Which isotropic strain gives Hf (hcp) a shortest interatomic distance of 3.012 Å? We accept any result within 0.006 Å. To find out, we run LDA calculations in the unnamed plane-wave code. Only the following settings can be chosen for a run: -3, -2.5, -2, -1.5, -1, -0.5, 0, +0.5, +1, +1.5, +2, +2.5 and +3 %.

We begin at 0 %. The first run gives 3.060 Å.

The current value is too high. Here the physics helps, since stretching the lattice lengthens the bonds. The next setting is therefore -2 %. It gives 2.999 Å.

The last two runs define a straight line. That line hits the target near -1.57 %. We run at -1.5 %, the nearest setting, and obtain 3.014 Å.

This is within the tolerance. So the search stops here.